Finding the biaxial strain in the (110) plane that gives In2AsP (P-4m2) a chosen mean nearest-neighbour distance

We want to know at which biaxial strain in the (110) plane the mean nearest-neighbour distance of In2AsP (P-4m2) comes to 2.566 Å, allowing a deviation of 0.001 Å. Calculations with PBEsol in GPAW give the answer. The set of allowed settings is limited to -0.8, 0, +0.8 and +1.6 %.

We start at 0 %. This gives 2.572 Å. We know that stretching a crystal usually moves its atoms apart. With the current value too high, this points to -0.8 % as the next setting, which gives 2.566 Å. This is within the tolerance, so the search ends after two runs.